A target minimum direct gap among crystals of three elements

Which of 12 crystals of three elements has a minimum direct gap of 0.651 eV, within 0.030 eV? The minimum direct gap is calculated for one candidate at a time with PBE in FLEUR MaX-R8.1. Before these calculations, the structures were relaxed with r2SCAN.

We know the mean atomic mass of all candidates beforehand. It is given in the table.

| candidate | structure | mean atomic mass (u) |
|---|---|---|
| InCuO2 | P6_3/mmc | 52.59 |
| AlIn2P3 | P3m1 | 58.26 |
| MgZnSe2 | R-3m | 61.91 |
| Cd2TeSe | Cm | 107.85 |
| MgZnO2 | R3m | 30.42 |
| CsTlBr3 | Fm-3m | 115.40 |
| Ca2ZnP2 | I4/mmm | 41.50 |
| LiZnSb | P6_3mc | 64.69 |
| K3AuO | Pm-3m | 66.05 |
| RbAgSe | half-Heusler | 90.77 |
| Ca2ZnN2 | I4/mmm | 34.71 |
| Rb2PbCl6 | Fm-3m | 65.65 |

Among crystals of three elements, a higher mean atomic mass has in earlier results mostly gone together with a smaller minimum direct gap. The search draws on this tendency.

A first calculation for RbAgSe gives a minimum direct gap of 0.426 eV.

The result falls short of the target. We therefore turn to K3AuO, whose mean atomic mass of 66.05 u is lower. Its value is 0.576 eV.

Through the two latest results we draw a straight line, which meets the target near a mean atomic mass of 53.69 u. We take InCuO2, with 52.59 u, and obtain 0.747 eV.

The last two results define a straight line. It reaches the target at a mean atomic mass of roughly 60.15 u, so MgZnSe2, at 61.91 u, is next. Its value is 0.665 eV.

The result falls within the tolerance around the target. This crystal is therefore the one looked for, found after four runs.